Adjustment of biaxial strain in the (001) plane to set the strain normal to the plane of TiNiSi2 (P4/mmm)

Target: strain normal to the plane of TiNiSi2 (P4/mmm) equal to -1.26 % ± 0.20 %, varying the biaxial strain in the (001) plane. Method: PBE, run in VASP 6.6.1. Calculations are available only at the following settings: -3, -1.5, +1.5 and +3 %.

At +3 % the calculation yields -2.51 %. The current result is too low, and a crystal that is stretched in a plane usually gets thinner across it. The search therefore moves to +1.5 %. Result: -1.26 %. The tolerance is met, and no further runs are needed. The search took two runs.